Finding the strain along [0001] under uniaxial stress that gives AuPdSn2 (P-3m1) the wanted Fermi velocity

This search looks for the strain along [0001] under uniaxial stress at which the Fermi velocity of AuPdSn2 (P-3m1) equals 8.908 ×10⁵ m/s, with a tolerance of 0.020 ×10⁵ m/s. The calculations are done with PBE in FLEUR MaX-R8.1. Runs can be performed at -1.5, -0.75, 0, +0.75 and +1.5 % and at no other settings.

Starting at -0.75 %, the calculation returns 8.766 ×10⁵ m/s. The value is below the target, but the direction of change is not yet known. At +0.75 %, a second run gives 8.984 ×10⁵ m/s.

A straight line through the last two runs reaches the target at about +0.23 %. The nearest available setting is 0 %, which gives 8.913 ×10⁵ m/s. This is within the tolerance, and the search ends.

The following table summarises each run in turn, from first to last.

```
strain (%)  mean Fermi velocity (×10⁵ m/s)
-0.75                                8.766
0.75                                 8.984
0                                    8.913
```